Sought: the biaxial strain in the (001) plane at which Ge2SiN4 (P2_1/m) has a volume per atom of 12.073 Å³, within 0.020 Å³. Calculations with SevenNet-l3i5 in SevenNet. Of all settings, only -1.5, -0.75, 0, +0.75 and +1.5 % can be used for runs.

The first run, at 0 %, gives 11.970 Å³. The value so far is too low. Since stretching a crystal usually gives it more volume, the next setting is +1.5 %, which gives 12.182 Å³.

A straight line through the last two results points to about +0.73 %. The nearest setting, +0.75 %, gives 12.075 Å³. That matches 12.073 Å³ within tolerance, and the search stops here, after three runs.